Determination of the biaxial strain in the (001) plane at which ReMoS4 (Pm) attains a specified volume per atom

The aim is to find the biaxial strain in the (001) plane at which ReMoS4 (Pm) has a volume per atom of 17.639 Å³, to within 0.030 Å³. Calculations were performed with PBE+D3(BJ) using VASP 6.6.1. Calculations are available only at the following settings: 0, +1, +2 and +3 %.

A first calculation at 0 % gives 17.024 Å³.

As stretching a crystal usually gives it more volume, and the value obtained so far was too low, the search continued with +2 %. The result was 17.430 Å³.

On a straight line through the last two results, the target lies at approximately +3.0 %. At +3 %, the closest available setting, the value is 17.624 Å³.

The result is close enough to 17.639 Å³, so no further runs are needed. The search took three runs.